Finding the biaxial strain in the (110) plane at which SiC (zinc blende) reaches a target density

The biaxial strain in the (110) plane is sought at which the density of SiC (zinc blende) reaches 3.20 g/cm³, within 0.01 g/cm³. This is answered by calculations with PBE+D3(BJ) in CP2K 2026.2. The runs are limited to 0, +0.75, +1.5 and +2.25 %.

The starting point is 0 %. There, 3.25 g/cm³ is found. The present value is too high. The side to search is set by a known relation: stretching a crystal usually lowers its density. Accordingly +0.75 % is used. It yields 3.21 g/cm³. The result is close enough to 3.20 g/cm³, and the search is complete.